### Finding the strain along [0001] under uniaxial stress at which Te (P3_121) reaches a target band gap

At which strain along [0001] under uniaxial stress does the band gap of Te (P3_121) reach 1.015 eV, within 0.010 eV? This section answers the question with HSE06 calculations in VASP 6.6.1. Calculations are available only at -1, -0.5, 0, +0.5 and +1 %.

At +0.5 %, the starting point, the value is 0.916 eV.
The value falls short of the target, but one run alone does not reveal the direction to go. A second run at +1 % gives 0.863 eV.
A straight line through the previous two results crosses the target at about -0.43 %. Taking the nearest available setting, -0.5 %, yields 1.018 eV.
The value falls within the tolerance, which ends the search after three runs.